## Searching crystals that contain fluorine for a target effective electron mass

The search asks which of 8 crystals that contain fluorine has an effective electron mass of 0.437 mₑ, within 0.009 mₑ. The effective electron mass is calculated with r2SCAN+rVV10 in VASP 6.6.1, one candidate at a time. The geometries come from an earlier relaxation with r2SCAN+D3(BJ) and were kept as they were for the present calculations. Earlier calculations supply the band gap of the candidates, and the table below gathers these values.

| candidate | band gap (eV) |
|---|---|
| K2CdI2F2 (P4/mmm) | 3.04 |
| PbF4 (I4/mmm) | 2.54 |
| K2CdCl2F2 (P4/mmm) | 4.03 |
| GeF4 (C2/c) | 6.43 |
| K2CdBr2F2 (P4/mmm) | 3.54 |
| CF4 (C2/c) | 10.35 |
| SiF4 (C2/c) | 8.80 |
| SnF4 (C2/c) | 3.54 |

Since earlier results for crystals that contain fluorine show that those with a larger band gap mostly also have a larger effective electron mass, the band gap served as a guide in choosing the next candidate. For CF4, the first crystal tried, the result is 0.666 mₑ. The result is too high. A crystal with a smaller band gap is chosen next, namely K2CdCl2F2, with 4.03 eV, and the calculation gives 0.487 mₑ. Being above the target, this calls for a smaller band gap. The next candidate is therefore K2CdI2F2, whose band gap of 3.04 eV leads to 0.386 mₑ. The result is too low. A crystal with a larger band gap is chosen next, namely K2CdBr2F2, with 3.54 eV, and the calculation gives 0.430 mₑ. This crystal is therefore the one the search was looking for, found after four runs.